### Searching crystals that contain palladium for a chosen Debye temperature

Here we have 15 crystals that contain palladium. We want one whose Debye temperature is 504.1 K, give or take 7.0 K. The runs use MACE-MPA-0 in MACE, one candidate at a time. Each candidate's mean atomic mass is known in advance. It is listed below.

| candidate | mean atomic mass (u) |
|---|---|
| Co10AgPd3 (Pm) | 73 |
| CoNiPd (P-6m2) | 75 |
| PdIr3SiGe (Pmma) | 131 |
| Fe9NiPd2 (P4/mmm) | 65 |
| Co2PdRuSi8 (P4/mmm) | 46 |
| Pd3PtSi4 (Amm2) | 78 |
| Ti7PdSi8 (Pm) | 42 |
| CoNiPdSi6 (P3m1) | 44 |
| Ni2PdPtSi2Ge2 (Pm) | 78 |
| FeCoPd (P-3m1) | 74 |
| FeCoPdPt (Pmmm) | 104 |
| PdPt3Te7Se (P1) | 139 |
| NiPdIr2Ge4 (Pm) | 105 |
| NiPd3Ge4 (Pm) | 84 |
| BaLiPdH3 (P6_3/mmc) | 42 |

Earlier results for crystals that contain palladium show a pattern. Those with a higher mean atomic mass mostly have a lower Debye temperature. We use this to choose the next candidate.

We begin with Pd3PtSi4 and obtain 356.1 K. This lies below the target. So we move to a lower mean atomic mass. Ti7PdSi8 has 42 u and gives 506.2 K. We have found a match. Ti7PdSi8 gives 506.2 K.